Searching crystals of three elements for a given effective hole mass

Our target is an effective hole mass of 1.1 mₑ, within 0.1 mₑ, among 10 crystals of three elements. The effective hole mass is calculated one crystal at a time with LDA in FLEUR MaX-R8.1. Before these calculations, the crystal structures were relaxed with a different method, rVV10.

For reference, these are the band gaps of the candidates from earlier calculations.

```
candidate  structure  band gap (eV)
MoTeSe        P6_3mc            0.6
SiGeP2          P3m1            0.8
GeBi2Te4        R-3m            0.5
CdSnO2        P4/nmm            1.0
Sc2Ge2Se5      P-3m1            0.8
GePbO2        P4/nmm            1.4
Ge2As2Te5      P-3m1            0.3
SnPb2I6        P-3m1            1.8
Sc2Ge2Te5      P-3m1            0.7
Sc4GeTe7       P-3m1            0.5
```

We can use a trend from earlier results. For crystals of three elements, the effective hole mass is mostly larger where the band gap is larger.

We begin with Sc2Ge2Se5, which gives 0.7 mₑ. Too low, so we move to a larger band gap and try CdSnO2 (1.0 eV), which gives 0.9 mₑ. The value is too low. Going to a larger band gap, the next candidate is GePbO2 at 1.4 eV, giving 1.1 mₑ. That is within the tolerance, so the search is over.